Target: an ionisation energy of 4.81 eV, within 0.10 eV, among 10 films with (100) faces. Method: PBEsol in GPAW, one candidate per run. Lattice and atomic positions were taken from an earlier relaxation carried out with PBE.

Earlier calculations give the band gap for every candidate, as the following table shows.

```
candidate          crystal structure                    film  band gap (eV)
Si2GeC(100)                   Pmn2_1                   6.9 Å            0.3
Y2Si3N4O3(100)               P-42_1m                   3.8 Å            2.6
Al2O3(100)                      C2/m                   5.8 Å            4.2
ZrHfO4(100)                    I-4m2                   4.0 Å            4.4
SiGeO4(100)                  P-42_1m                   8.7 Å            2.8
SrAgSeF(100)                  P4/nmm                   6.3 Å            0.6
AgInTe2(100)                 P-42_1m                   3.7 Å            0.5
LiNO2(100)                      Imm2                   9.9 Å            2.6
MgZnF4(100)                     Cmmm                  13.4 Å            4.2
Al6Ga4Sb5As5(100)                  –  8 Å, Sb at the surface            0.6
```

A guide for the search comes from earlier results for films with (100) faces. Within this group, a larger band gap mostly goes with a higher ionisation energy. Candidate 1 is SiGeO4(100), giving 8.37 eV. Since the value is too high, the next crystal should have a smaller band gap. The choice is Si2GeC(100), at 0.3 eV, and it yields 4.81 eV. The deviation is within the tolerance. The crystal sought has therefore been found after two runs.